There are 13 crystals that contain lead to choose from. The aim is a band gap of 2.26 eV, within 0.10 eV. Candidates are calculated one after the other with r2SCAN in VASP. Before these calculations, the structures were relaxed with another method. That method was PBEsol. The table below lists the mean atomic mass of each candidate. These values are already known.

| candidate | structure | mean atomic mass (u) |
|---|---|---|
| NiPb3P4 | I-42m | 101 |
| GePb2C | P3m1 | 125 |
| SnPb2S3 | Immm | 105 |
| TiSnPb2O6 | R3m | 68 |
| CdSnPb3S5 | I4mm | 101 |
| BaTi2PbO6 | Fm-3m | 54 |
| Hf2GePbO6 | P4/mmm | 73 |
| BaTi2PbO6 | Amm2 | 54 |
| ZnPbS2 | P-6m2 | 84 |
| CaZn2Pb2 | P4/nmm | 117 |
| Pb2SeS | Pmm2 | 131 |
| ZrTiPb2O6 | I4mm | 65 |
| Ag2PdPbO4 | I-4m2 | 74 |

Among crystals that contain lead, a higher mean atomic mass mostly goes with a smaller band gap. Earlier results show this. We use it to choose the next candidate.

The first crystal tried is CdSnPb3S5. The result is 0.28 eV.

Since the result is too low, the next candidate has a lower mean atomic mass. It is ZrTiPb2O6, whose mean atomic mass is 65 u. The calculation gives 2.60 eV.

A linear estimate suggests a mean atomic mass of about 70 u. No remaining candidate is closer to this than TiSnPb2O6, at 68 u. The calculation gives 2.97 eV.

The result for TiSnPb2O6 is further from the target than before. This runs against the rule of thumb. Other factors besides the mean atomic mass play a part. The search continues. Since the result is too high, the next candidate has a higher mean atomic mass. It is ZnPbS2, whose mean atomic mass is 84 u. The calculation gives 0.00 eV.

A straight line through the last two results puts the target at a mean atomic mass of about 72 u. Among the remaining candidates, Hf2GePbO6 comes nearest, at 73 u. It gives 2.25 eV.

The value meets the target of 2.26 eV. The search ends with this crystal.